## Finding the pressure that gives AlInAsP (Pmm2) a set band gap

Goal: a band gap of 0.996 eV ± 0.009 eV for AlInAsP (Pmm2), by varying the pressure. Calculations: PBE+D3, PySCF. The crystal structures were relaxed beforehand with PBE. Runs are possible only at 0, 0.5, 1 and 2 GPa.

At 0 GPa: 0.896 eV. With the extreme setting the value is too low, which leaves settings on one side only. 0.5 GPa comes next and gives 0.944 eV. A linear estimate puts the target at about 1.04 GPa, so 1 GPa is next and gives 0.990 eV. This meets the target: 1 GPa gives 0.990 eV, after three runs.